## Finding, among crystals that contain zirconium, a crystal that meets a required electronic permittivity

The task is to find one of 10 crystals that contain zirconium whose electronic permittivity is 4.53, within 0.08. The electronic permittivity is obtained from calculations with PBE in VASP 6.6.1, made for a single candidate at a time. Earlier calculations provide the band gap for every candidate, as collected below.

| candidate | structure | band gap (eV) |
|---|---|---|
| Zr2SiSnO8 | I-4m2 | 3.4 |
| ZrSiN2O | Cc | 3.3 |
| BaCaZr2O6 | Fm-3m | 3.2 |
| Ca2ZrTiO6 | Pmm2 | 3.0 |
| ZrTiO4 | I4_1md | 2.3 |
| ZrHfTiGeO8 | Pmmm | 1.5 |
| ZrHfPb2O6 | R3m | 3.1 |
| ZrTiO4 | Cmmm | 2.1 |
| Sr2ZrHfO6 | P4/mmm | 3.4 |
| ZrHfTi2O8 | Cmm2 | 2.3 |

Earlier results for crystals that contain zirconium show that those with a larger band gap mostly have a lower electronic permittivity. This guides the choice among the candidates. For the first candidate, ZrTiO4 (I4_1md), the electronic permittivity is found to be 6.36. Since the result exceeds the target, we turn to a larger band gap and take Zr2SiSnO8, with 3.4 eV, which gives 4.54. The value lies within the tolerance, so this is the crystal the search was meant to find.